Tuning the lattice parameter a of Ni2CuSn (F-43m) by pressure

At what pressure does the lattice parameter a of Ni2CuSn (F-43m) reach 5.947 Å, within 0.005 Å? Calculations with PBE in GPAW 26.7.0 were used to find out. Bear in mind that we can only look at 0, 2, 4, 6 and 8 GPa, since those are the settings for which runs can be done here.

The search begins at 0 GPa, which gives 5.999 Å.
The value so far is too high. Since pressure usually shortens the lattice parameters, the next setting to try is 2 GPa, which gives 5.973 Å.
A straight-line estimate through the last two runs lands at about 4.0 GPa. Since 4 GPa is the nearest available setting, that was run next, giving 5.949 Å.
That meets the target within the tolerance, which ends the search after three runs.